**Screening crystals of four elements for a given value of transverse speed of sound**

Which of 14 crystals of four elements has a transverse speed of sound of 4.360 km/s, within 0.090 km/s? The transverse speed of sound is calculated with PBEsol in the unnamed code, one candidate at a time. Each candidate's mean atomic mass is known beforehand and is shown in the following table.

| candidate | mean atomic mass (u) |
|---|---|
| YSc2Ga2N5 (R-3m) | 38.83 |
| AlGa2InO6 (Cm) | 37.72 |
| CdSnSeS (R3m) | 85.54 |
| ScZnAlO4 (Imma) | 28.76 |
| ZrHfAlN3 (I4mm) | 56.45 |
| Lu2ScAlO6 (P-6m2) | 51.79 |
| Al2Ga2InN5 (Imm2) | 37.83 |
| HfTiPC (P3m1) | 67.34 |
| IrRuWMo (Pmmm) | 143.27 |
| Al2GaSbAs2 (P3m1) | 65.88 |
| PtIrWMo (Pmm2) | 166.77 |
| Na2In3AgS6 (C2/m) | 57.56 |
| Hf2TiSiO8 (I-4m2) | 46.74 |
| TiVWSi6 (P2) | 50.13 |

Since earlier results for crystals of four elements show that those with a higher mean atomic mass mostly have a lower transverse speed of sound, the mean atomic mass of each candidate offered a guide to where its transverse speed of sound would lie.

Hf2TiSiO8 is calculated first. Its transverse speed of sound is 3.404 km/s. The result is too low. Turning to a lower mean atomic mass, the next candidate is ScZnAlO4 (28.76 u), which gives 4.364 km/s. With this, the search has found the crystal it was looking for after two runs.